## Which value of the shear strain between [001] and [110] gives GaP (zinc blende) the required band gap

In this exercise we ask at which shear strain between [001] and [110] the band gap of GaP (zinc blende) reaches 1.408 eV, within 0.010 eV. We answer it with PBEsol calculations in Quantum ESPRESSO. Keep in mind that results can be obtained for 0, +1.5, +3 and +4.5 % only, so those are the settings we can check.

Our first try is at +3 %, and it comes out at 1.275 eV. The result falls short, and we do not yet know which way to move. Trying 0 % gives 1.454 eV. Since the target falls between the runs at 0 % and +3 %, the next setting is +1.5 %, in between. The result is 1.380 eV. Neither 0 % nor +1.5 % gives a result within the tolerance, although the target of 1.408 eV lies between them and they are neighbouring settings. The nearer one is +1.5 %, at 1.380 eV. If we join the two results with a straight line, the target is reached at about +0.9 %.